The density of SiC (wurtzite) should come to 3.14 g/cm³ (tolerance 0.01 g/cm³). The biaxial strain in the (0001) plane is varied, and each setting is calculated with rSCAN in GPAW. The available settings are -1.5, -0.75, 0, +0.75 and +1.5 %, and no others can be run.

The first setting tried is 0 %, which gives 3.22 g/cm³. So far the value is too high. Known from physics: stretching a crystal usually lowers its density. Next run uses +0.75 % and gives 3.17 g/cm³. The last two runs, joined by a straight line, put the target near +1.20 %. Next is +1.5 %, the nearest available, with 3.13 g/cm³. That is within the tolerance of the target, so the search stops here.